## Looking through crystals that contain germanium for a given band gap

The question is which of 12 crystals that contain germanium has a band gap of 2.15 eV, within 0.07 eV. I calculated the band gap for one candidate at a time, with HSEsol in VASP 6.6.1. The geometries come from an earlier relaxation with rev-vdW-DF2. That is not the method behind the values here. This table lists the known mean atomic mass of every candidate.

```
candidate          mean atomic mass (u)
GeSnS4 (P-3m1)                       53
GeSe (R3m)                           76
Ge2Sb2S5 (P-3m1)                     61
Ge2Sn2Te2SeS (Pm)                    94
GeBi2Te4 (R-3m)                     143
GeSb2Te4 (R3m)                      118
GeSnO2 (Pmn2_1)                      56
TiGeO3 (R-3)                         34
Sc4GeTe7 (P-3m1)                     95
ScGe2SbS5 (P3m1)                     52
Au2Ge2Te5 (P-3m1)                   131
MgGeO2 (Cm)                          32
```

Earlier results for crystals that contain germanium show that those with a higher mean atomic mass mostly have a smaller band gap. I used that to choose among the candidates.

1. The search began with GeSb2Te4. That gives 0.39 eV.
2. The value is too low. Next came MgGeO2, with a lower mean atomic mass of 32 u. That gives 2.14 eV.

That matches the target of 2.15 eV. The search ends with this crystal, after two runs.